Screening of films that contain oxygen for ionisation energy

The aim is to find, among 11 films that contain oxygen, one with an ionisation energy of 5.83 eV to within 0.10 eV. Candidates are calculated one after another using PBEsol in CP2K 2026.2. Known from earlier calculations, the mean nearest-neighbour distance of the candidates is as follows.

```
candidate	crystal structure	film	mean nearest-neighbour distance (Å)
VAlO4(100)	I-4m2	5.5 Å	1.767
HfSiO4(010)	Cmmm	13.0 Å	1.848
ZnCdO2(010)	Pmc2_1	12.0 Å	2.005
CdO(11-20)	wurtzite	3.6 Å	2.216
BiSbTeO2(101)	–	8 Å, Sb at the surface	2.350
ZnMoO4(110)	P2/c	7.2 Å	1.818
Sn3Se2O4(001)	–	8 Å, Se at the surface	2.186
La2Zn2BiSbO2(100)	–	8 Å, Bi at the surface	2.476
HfSnO4(100)	Cmmm	6.8 Å	2.011
LaTaO4(010)	P2/c	5.7 Å	1.957
NbNO(110)	I4_1md	7.0 Å	1.890
```

Previous results show a trend within films that contain oxygen: a larger mean nearest-neighbour distance mostly goes with a lower ionisation energy. The search uses this to choose. As a starting point, HfSiO4(010) is calculated, giving an ionisation energy of 7.46 eV. This is too high, so a crystal with a larger mean nearest-neighbour distance comes next: HfSnO4(100), whose mean nearest-neighbour distance is 2.011 Å. It gives 7.72 eV. Contrary to the rule of thumb, HfSnO4(100) gives a value further from the target, which shows that the mean nearest-neighbour distance is not the only factor. Further candidates are calculated. A larger mean nearest-neighbour distance is needed after this high result, and BiSbTeO2(101), at 2.350 Å, is calculated next, giving 4.63 eV. Joining the last two results by a straight line gives a mean nearest-neighbour distance of roughly 2.218 Å for the target. With a mean nearest-neighbour distance of 2.216 Å, CdO(11-20) is the closest of those left, and its result is 5.78 eV. With this value inside the tolerance, the search is complete after four runs.